We look for a crystal among 13 crystals that contain indium whose minimum optical phonon frequency is 89.7 cm⁻¹, within 3.0 cm⁻¹. The minimum optical phonon frequency is calculated with r2SCAN, using VASP 6.6.1, for one candidate after the other.

For each candidate we already have the volume per atom from previous calculations:

| candidate | structure | volume per atom (Å³) |
|---|---|---|
| Lu3InC | Pm-3m | 21.66 |
| InBP2 | P3m1 | 18.14 |
| GaIn2P3 | Imm2 | 23.78 |
| Al2In2Sb3As | Pmm2 | 30.44 |
| Ga2InSbAs2 | P3m1 | 26.78 |
| GaInCu2O4 | C2/m | 12.35 |
| Al2Ga3InN6 | P-4m2 | 11.70 |
| Al2In | CdI2 type | 19.46 |
| AlIn4As5 | I-4m2 | 27.25 |
| CaIn3 | Cu3Au type | 25.79 |
| In2Cu | antifluorite | 20.81 |
| In3BN4 | P-43m | 12.53 |
| Sc2GaInO6 | P-3m1 | 12.28 |

In earlier results for crystals that contain indium, the volume per atom and the minimum optical phonon frequency mostly move in opposite directions, so a larger volume per atom points to a lower minimum optical phonon frequency. This guides the choice.

The first candidate is AlIn4As5, with a minimum optical phonon frequency of 46.0 cm⁻¹.

The value lies below the target. We therefore choose a crystal with a smaller volume per atom, namely InBP2 (18.14 Å³), which gives 89.2 cm⁻¹.

This result meets the tolerance, so this crystal is the one we wanted.